## Crystals that contain strontium: a search by formation energy

Goal: a formation energy of −0.7088 eV/atom, within 0.1000 eV/atom. Candidates: 10 crystals that contain strontium. Method: PBEsol in VASP 6.6.1, one candidate per run. We already have the mean nearest-neighbour distance of each candidate from earlier calculations. They are listed below.

\begin{tabular}{lr}
\hline
candidate & mean nearest-neighbour distance (Å) \\
\hline
Sr3Bi4 (Fdd2) & 3.246 \\
SrMnP2 (P4/nmm) & 2.568 \\
SrHfTiPbO6 (I-4) & 2.104 \\
Sr2TaAlO6 (C2/m) & 2.081 \\
SrLaFe2O6 (R32) & 2.037 \\
KSrZrNbO6 (P4/nmm) & 2.167 \\
SrAl2PbO6 (R32) & 1.982 \\
BaSr2Sn3O9 (P4/mmm) & 2.205 \\
Sr2ZrHfO6 (I4/m) & 2.173 \\
SrHCl (P6\_3/mmc) & 2.602 \\
\hline
\end{tabular}

The rule for crystals that contain strontium is simple. A larger mean nearest-neighbour distance mostly comes with a higher formation energy. So mean nearest-neighbour distance guides the search.

The calculation for SrHfTiPbO6 comes first. It gives a formation energy of −2.9571 eV/atom.

The result is below the target. We pick a crystal with a larger mean nearest-neighbour distance. This is Sr3Bi4, at 3.246 Å. It gives −0.7402 eV/atom.

So this is the crystal we wanted. It meets −0.7088 eV/atom.